The aim was to find the biaxial strain in the (001) plane at which the volume per atom of Cd3Br4F2 (I4/mmm) reached 31.860 Å³, within 0.070 Å³. Calculations with SevenNet-0 in SevenNet were used to answer this. Runs were possible only at the following settings: 0, +0.8, +1.6 and +2.4 %.

The first run, at 0 %, gave 31.412 Å³.

The current value was too low, and stretching a crystal usually gives it more volume. Accordingly, +0.8 % was chosen as the next setting. Its run gave 31.849 Å³.

This value was accepted as within the tolerance, which ended the search.